Among 8 crystals that contain tin, one with a volume per atom of 27.5 Å³ is wanted, to within 0.6 Å³. The volume per atom is obtained for each candidate in turn with PBE, using VASP 6.6.1. Known values of mean atomic mass for the candidates are as follows.

```
candidate            mean atomic mass (u)
SiSn (Pmma)                          73.4
SnPbSeS (P4/mmm)                    109.2
Zr3SnPb2O9 (P4/mmm)                  63.4
MgCu2SnTe4 (I-4)                     97.6
Si5Sn3 (R3m)                         62.1
Si6Ge2Sn3C (Cm)                      56.8
BaSr2Ti2SnO9 (P3m1)                  44.7
ScSnSe2I (I-4m2)                     89.7
```

For crystals that contain tin, previous results indicate that the mean atomic mass and the volume per atom tend to rise together, a higher mean atomic mass mostly accompanying a larger volume per atom. The next candidate is chosen with this in mind.

The first candidate is Zr3SnPb2O9, with a volume per atom of 14.6 Å³. The value is too low. A crystal with a higher mean atomic mass is taken next, MgCu2SnTe4 (97.6 u), and gives 30.8 Å³. Joining the last two results by a straight line gives a mean atomic mass of about 90.6 u for the target. ScSnSe2I, with 89.7 u, is the closest of those remaining and gives 34.2 Å³. This goes against the rule of thumb: ScSnSe2I lies further from the target, showing that mean atomic mass is not the whole story. The search goes on. Since the result exceeds the target, SiSn is chosen next for its lower mean atomic mass of 73.4 u. Its value is 27.7 Å³. This is the crystal sought, as its value is close enough to 27.5 Å³.